# Finding the share of Ge replaced by Zr that gives SiGe3O8 (P2/m) the wanted volume per atom

Let's find which share of Ge replaced by Zr brings the volume per atom of SiGe3O8 (P2/m) to 11.29 Å³, within 0.20 Å³. The calculations use rigid-ion Morse in LAMMPS. The set of possible runs is limited to 0, 33.3, 66.7 and 100 %.

At 100 %, the first calculation comes out at 11.66 Å³. So the opening run was at the edge of the range, and it gave too high a value. There is no room to go further out, which means every remaining candidate is on one side. We take 66.7 % next and get 10.79 Å³. Between 66.7 % and 100 % there is no other setting to try, and the target of 11.29 Å³ lies between their results. Neither is within the tolerance. The best we have is 100 %, with 11.66 Å³. A straight-line interpolation suggests the target would sit near 86 %.